Identifying which of the crystals that contain sulfur meets a set Fermi velocity

Calculations with HSE06 in the unnamed code were run on one candidate at a time to find which of 9 crystals that contain sulfur had a Fermi velocity of 3.21 ×10⁵ m/s, within 0.20 ×10⁵ m/s. The candidates and their known mean atomic mass were as follows.

<table>
<tr><th>candidate</th><th>structure</th><th>mean atomic mass (u)</th></tr>
<tr><td>CoS</td><td>NiAs type</td><td>45</td></tr>
<tr><td>ZrS</td><td>rock salt</td><td>62</td></tr>
<tr><td>NbS</td><td>NiAs type</td><td>62</td></tr>
<tr><td>TaS</td><td>NiAs type</td><td>107</td></tr>
<tr><td>HfS</td><td>NiAs type</td><td>105</td></tr>
<tr><td>VS</td><td>NiAs type</td><td>42</td></tr>
<tr><td>GaS</td><td>rock salt</td><td>51</td></tr>
<tr><td>TiS</td><td>NiAs type</td><td>40</td></tr>
<tr><td>NbS</td><td>WC type</td><td>62</td></tr>
</table>

For crystals that contain sulfur, earlier results indicated that Fermi velocity mostly rose with mean atomic mass, with a higher mean atomic mass giving a higher Fermi velocity. Candidates were chosen accordingly.

NbS (NiAs type) was calculated first and gave 6.74 ×10⁵ m/s.

To bring the value down toward the target, TiS was taken next for its lower mean atomic mass of 40 u. The result was 3.25 ×10⁵ m/s.

The tolerance was met with this crystal, and the search ended.